Calculations with PBEsol in VASP locate the share of Rb replaced by Ag at which the volume per atom of RbCl (rock salt) comes to 27.1 Å³, accepting a deviation of 0.7 Å³. We compute this quantity only at 0, 25, 50, 75 and 100 %.

Starting at 75 %, we obtain a value of 23.4 Å³. A second run at 50 % gives 27.1 Å³. It is needed because the first value is too low and one run does not show which way to move. This run satisfies the tolerance and completes the search.